### Finding the right defect formation energy among point defects in crystals that contain oxygen

The goal was to find, among 13 point defects in crystals that contain oxygen, a crystal with a defect formation energy of 16.7 eV, give or take 0.4 eV. Candidates were calculated one by one with PBEsol in VASP. The table below shows the outward shift of the neighbours for every candidate, taken from earlier calculations.

| candidate | crystal structure | defect | mean outward shift of neighbours (Å) |
|---|---|---|---|
| Zr4Al2CO | P-3m1 | C vacancy, cell of 31 atoms | 0.06 |
| SrSnO3 | Imma | Sn vacancy, cell of 29 atoms | 0.06 |
| LiNb2O4 | Pnnm | Nb vacancy, cell of 27 atoms | 0.11 |
| Mg2TiSiO6 | R3 | Mg-on-Ti antisite, cell of 40 atoms | 0.08 |
| GaInO3 | P6_3/mmc | Ga-on-In antisite, cell of 30 atoms | -0.13 |
| MgAlInO4 | Imma | Mg vacancy, cell of 27 atoms | 0.15 |
| Al2Ga2GeO8 | C2/m | O vacancy (next to 1 Ga and 2 Ge), cell of 25 atoms | -0.11 |
| LiNbO3 | R-3 | Nb vacancy, cell of 39 atoms | 0.33 |
| BaTiO3 | P4mm | Ba vacancy, −1% biaxial strain in the (001) plane, cell of 29 atoms | 0.04 |
| Na3Cu5O4 | Cm | Cu-on-Na antisite (10-fold site), cell of 24 atoms | -0.37 |
| AlGaO3 | R3m | Al vacancy (6-fold site), cell of 39 atoms | 0.25 |
| ScAlO3 | R32 | O vacancy (next to 2 Al), cell of 39 atoms | 0.01 |
| ZrHf2TiO8 | I-4 | O vacancy (4-fold site), cell of 23 atoms | -0.15 |

Previous calculations on point defects in crystals that contain oxygen had shown a tendency for the defect formation energy to be higher when the outward shift of the neighbours was larger. That tendency guided which candidate came next.

1. The first candidate was the C vacancy in Zr4Al2CO, with a defect formation energy of 3.0 eV.
2. Too low, and the search moved to a larger outward shift of the neighbours, choosing the Nb vacancy in LiNbO3 (0.33 Å), which gave 16.6 eV.

With that result, the search had found its crystal after two runs.